Which of 14 crystals of space group P6/mmm has a maximum zone-centre phonon frequency without LO shift of 175.3 cm⁻¹, within 40.0 cm⁻¹? Candidates are calculated one at a time with r2SCAN in VASP.

From earlier calculations, the candidates have the following values of volume per atom:

| candidate | volume per atom (Å³) |
|---|---|
| ScB2 | 10.1 |
| ScCo3B2 | 10.0 |
| Ti | 17.1 |
| LaB2 | 13.8 |
| CdN2 | 17.7 |
| PtPb | 23.6 |
| TlBi2 | 32.2 |
| YSi2 | 19.1 |
| ThNi2H2 | 11.3 |
| SnSb | 28.2 |
| SrAu2 | 25.5 |
| LuB2 | 11.2 |
| VB2 | 7.8 |
| YB2 | 12.1 |

Within crystals of space group P6/mmm, candidates with a larger volume per atom have mostly shown a lower maximum zone-centre phonon frequency without LO shift in earlier results, which directs the selection.

Starting with CdN2, the result is 2375.4 cm⁻¹.

Next, with a larger volume per atom: TlBi2 (32.2 Å³), giving 67.6 cm⁻¹.

The result lies below the target, so the search moves to a smaller volume per atom. SnSb, at 28.2 Å³, gives 125.5 cm⁻¹.

The last two results give a linear estimate of about 24.8 Å³ for the volume per atom, so SrAu2, at 25.5 Å³, is next. It gives 121.2 cm⁻¹.

For SrAu2, the result moved the wrong way despite its volume per atom, so the rule of thumb is not exact. The search goes on. Next, with a smaller volume per atom: PtPb (23.6 Å³), giving 153.0 cm⁻¹.

The search stops here, since this crystal matches 175.3 cm⁻¹.